Using r2SCAN in VASP 6.6.1, we will calculate the volume per atom of 13 crystals that contain tellurium one by one until we find one at 28.125 Å³, allowing a deviation of 0.600 Å³. As a starting point, the known mean atomic mass of every candidate is listed in the table below.

```
candidate,mean atomic mass (u)
Pb4TeSe2S (C2/m),143.3
Cu3Te2 (P4mm),89.2
Ge2SnTe3 (P-3m1),107.8
BiSbTe3 (R3m),142.7
Zn3TeSe2 (P-3m1),80.3
ZnPbTeS (P4/mmm),108.1
Cd6Te2Se3S (C2/m),99.9
AlGaTe3 (C2/m),95.9
MgHg2PbTe4 (R3m),142.9
Pb8TeSe7 (C2/m),146.1
Cd2HgTe3 (I-4m2),134.7
MgPb2TeSe2 (P-3m1),120.7
Ni3Te4 (C2/m),98.1
```

What do earlier results for crystals that contain tellurium tell us? Mostly, a higher mean atomic mass goes together with a larger volume per atom, and we will let this guide the choice. First on the list is Ni3Te4, which gives a volume per atom of 20.340 Å³. That falls short, so the next candidate is Cd2HgTe3, with a higher mean atomic mass of 134.7 u. Its result is 35.382 Å³. Using a straight line through the two latest results, the estimate is a mean atomic mass of about 117.0 u. Of the candidates left, MgPb2TeSe2 (120.7 u) is closest, and its result is 28.120 Å³. This crystal matches the target, which ends the search after three runs.